Which of the crystals that contain selenium has the required band gap?

Here we search 17 crystals that contain selenium for a band gap of 1.98 eV, allowing 0.10 eV either way. Every calculation is an SCAN run in GPAW 26.7.0, made for one candidate before moving on. Before these calculations were made, each structure was relaxed using PBE.

For every candidate the mean atomic mass is known beforehand, as listed here.

```
candidate             mean atomic mass (u)
MgZn2CdSe4 (P-42m)                   72.92
MgCdSeS (P3m1)                       61.94
Cd3HgSe2S2 (P3m1)                    94.99
Zn3CdSe2S2 (P3m1)                    66.33
Cd2TeSe (R3m)                       107.85
Nb2SeS (P-6m2)                       74.21
Mg2SeS (P-4m2)                       39.91
Al2SeS (Pmn2_1)                      41.25
CdPbTeSe (P3m1)                     131.55
Be3CdSe2S2 (P3m1)                    45.19
Al2GaInSe6 (R3)                      71.23
NaLi2TiCuSe4 (P-42m)                 51.57
Ba2ZnSeO6 (Fm-3m)                    51.50
HgPbSeS (R3m)                       129.71
NaLiSeS (P3m1)                       35.24
Cd2TeSe (P-4m2)                     107.85
MgZnSe2 (P6_3mc)                     61.91
```

For crystals that contain selenium, earlier results indicate that the band gap is mostly smaller where the mean atomic mass is higher. We let this steer the search.

The first candidate is MgCdSeS, whose band gap comes out at 1.80 eV. Since the value is too low, we choose NaLi2TiCuSe4, with a lower mean atomic mass of 51.57 u, and obtain 1.77 eV. With NaLi2TiCuSe4 the value has moved the wrong way, which shows that the mean atomic mass is not the only factor. We carry on with the search. To bring the value up, we move to Al2SeS, whose mean atomic mass of 41.25 u is lower. Its result is 2.01 eV. This crystal is therefore the one we wanted, found after three runs.